Finding a crystal with a wanted effective hole mass among crystals that contain nitrogen

We searched 13 crystals that contain nitrogen for an effective hole mass of 0.735 mₑ within 0.010 mₑ, calculating one candidate at a time with mBJ in VASP. Prior to these runs, each structure was relaxed with r2SCAN.

From earlier calculations, the candidates have the following band gaps:

```
candidate      structure  band gap (eV)
YScIn2N4            P4mm          1.569
Mg3CdSi2Ge2N8         P1          3.570
AlGa7N8               Cm          3.297
AlGa3In2N6          P31m          2.381
YHfNO2              Pmma          1.826
ScGa3N4               Pm          3.443
Al2Ga2PN3             Pm          1.036
Sr6BiSbN2          Fm-3m          0.849
Ga3AlN4               Cm          3.501
ScAl3Ga4N8            Pm          3.818
Al2GaB3N6           P3m1          4.597
YSc4In3N8             Pm          1.897
Al2BN3            P6_3mc          5.593
```

Following earlier results for crystals that contain nitrogen, in which a larger band gap mostly came with a larger effective hole mass, the choice is made accordingly.

1. The search begins with AlGa3In2N6, at 0.594 mₑ.
2. Below the target, hence ScGa3N4 next, whose band gap of 3.443 eV is larger. Result: 0.687 mₑ.
3. By a straight line through the last two results, the target lies at a band gap of about 3.991 eV. The closest remaining crystal, ScAl3Ga4N8 (3.818 eV), gives 0.855 mₑ.
4. A straight line through the last two results puts the target at a band gap of about 3.550 eV. Closest among those left is Mg3CdSi2Ge2N8 (3.570 eV), which gives 1.351 mₑ.
5. The result for Mg3CdSi2Ge2N8 moved away from the target, against the rule of thumb, so the band gap is not all that counts. The search continues. Since the value is too high, we pick Ga3AlN4 with its smaller band gap (3.501 eV) and obtain 0.735 mₑ.

That matches 0.735 mₑ within tolerance, and this crystal is the one looked for, found after five runs.